The question is which of 15 crystals that contain scandium has an effective hole mass of 1.513 mₑ, within 0.080 mₑ. The effective hole mass is calculated one candidate at a time with PBEsol in Quantum ESPRESSO 7.5. Earlier calculations give the minimum direct gap for every candidate. The following table lists them.

\begin{tabular}{lrr}
\hline
candidate & structure & minimum direct gap (eV) \\
\hline
MgSc4ZnSe8 & F-43m & 0.43 \\
ScGaO3 & R3m & 2.13 \\
LaSc2S4I & P4/mmm & 0.69 \\
Sc3AlN4 & Imm2 & 1.80 \\
YScAl2N4 & Pm & 2.66 \\
ScV2GaO8 & P-1 & 2.21 \\
Sc3BN4 & Pm & 0.94 \\
LaScAl2O6 & P4/mmm & 2.50 \\
ScAlAsN & P3m1 & 1.61 \\
YSc3Al2O9 & P3m1 & 3.22 \\
Sc4Al3N7 & Immm & 0.70 \\
LaSc3B4O12 & R32 & 4.46 \\
YScAl4N6 & Cm & 2.73 \\
YSc3B4O12 & R32 & 4.80 \\
Sc2GaBN4 & Pm & 1.81 \\
\hline
\end{tabular}

Within crystals that contain scandium, the minimum direct gaps and effective hole masses from earlier results mostly rise together. A larger minimum direct gap thus points to a larger effective hole mass. This guides which candidate is tried next. The calculation for ScGaO3 comes first. It yields 0.660 mₑ. The target is higher than this result. A candidate with a larger minimum direct gap is therefore chosen. YSc3Al2O9, at 3.22 eV, gives 2.110 mₑ. A straight line through the last two results puts the target at a minimum direct gap of about 2.77 eV. Of the crystals left, YScAl4N6 comes nearest with 2.73 eV, and it gives 1.482 mₑ. This crystal fulfils the target of 1.513 mₑ. The search is complete.